The question is at which biaxial strain in its plane the band gap of ZrPtSe2S2 (single layer) reaches 0.43 eV, within 0.01 eV. I answer it with LDA calculations in SIESTA 5.4.2. My runs are limited to -0.75, 0, +0.75 and +1.5 %.

At 0 % the result is 0.49 eV. The result lies above the target. To see which way the value moves, I made a second run at +1.5 %. It comes out at 0.59 eV.

A straight line through the last two runs reaches the target at about −0.90 %. The nearest available setting is −0.75 %, which gives 0.44 eV. That meets the target within tolerance. I ended the search after three runs.